Which of these 11 crystals of four elements has a band gap of 2.1 eV, within 0.1 eV? I answered this with vdW-DF2 calculations in SIESTA 5.4.2, one candidate after another. The crystal structures were relaxed beforehand with PBEsol, not with the method used here.

Each candidate is listed with its mean atomic mass, known beforehand.

```
candidate,structure,mean atomic mass (u)
Ni3PtSiSn,P3m1,86
LiLaTi2O6,P4/mmm,34
YSc2Ga3N6,C2,39
Ga3InSb2P2,Fmm2,79
Sr2TiNbO6,I4/m,41
CaLiAlF6,P-31m,21
MnFeCoPd,P4mm,69
AlInAsP,Pmm2,62
AlCdIr4B4,C2/m,95
KLi4TaO5,P-1,30
HfTiPb2O6,P4/mmm,74
```

I rely on a trend seen in earlier results for crystals of four elements: those with a higher mean atomic mass mostly have a smaller band gap.

The first candidate is KLi4TaO5, and its band gap comes out as 4.6 eV.

To bring the value down I go to a higher mean atomic mass: HfTiPb2O6 at 74 u gives 1.7 eV.

Drawing a straight line through the two most recent results, the target corresponds to a mean atomic mass of roughly 68 u. Of the candidates left, MnFeCoPd (69 u) is nearest, and its result is 0.0 eV.

With MnFeCoPd the value went the wrong way, contrary to the rule of thumb. The mean atomic mass alone does not decide it, and I go on. To bring the value up I go to a lower mean atomic mass: LiLaTi2O6 at 34 u gives 2.1 eV.

I stopped here, since this crystal fits the target of 2.1 eV.